**Worked problem: a target formation energy among crystals of space group I4mm**

Problem: which of 14 crystals of space group I4mm has a formation energy of -0.54 eV/atom, within 0.10 eV/atom? The formation energy is calculated with PBEsol in VASP, one candidate at a time.

Known mean nearest-neighbour distances of the candidates, from earlier calculations, are listed below.

| candidate | mean nearest-neighbour distance (Å) |
|---|---|
| ZrHfTiN3 | 2.1700 |
| SrLaGaO4 | 2.1035 |
| Zr3HfSi4O4 | 2.2269 |
| Zr4Ti4CuAg3 | 2.7961 |
| IrWO5 | 1.8524 |
| TaNbS5 | 2.3106 |
| Cu2Au2BiSb | 2.7040 |
| HfRuPb2O6 | 2.1130 |
| GdAl3Ag | 2.6316 |
| Sc3InBN5 | 1.9173 |
| GdAl3Ni | 2.4689 |
| CuAgRu | 2.6136 |
| NaPtGe3 | 2.6261 |
| MgTi2PbO6 | 1.9289 |

Among crystals of space group I4mm, a larger mean nearest-neighbour distance has mostly gone with a higher formation energy in earlier results, so the search uses this as a guide. The first candidate is GdAl3Ag, with a formation energy of -0.40 eV/atom. Too high. Next is CuAgRu, chosen for its smaller mean nearest-neighbour distance of 2.6136 Å, and it gives 0.39 eV/atom. Contrary to expectation, the value for CuAgRu lies further from the target. Clearly more than mean nearest-neighbour distance matters, so the search goes on. Since the value is too high, the search moves to a smaller mean nearest-neighbour distance. The choice is TaNbS5 (2.3106 Å), which gives -0.49 eV/atom. Here the crystal meets the target of -0.54 eV/atom, and no further candidates need checking.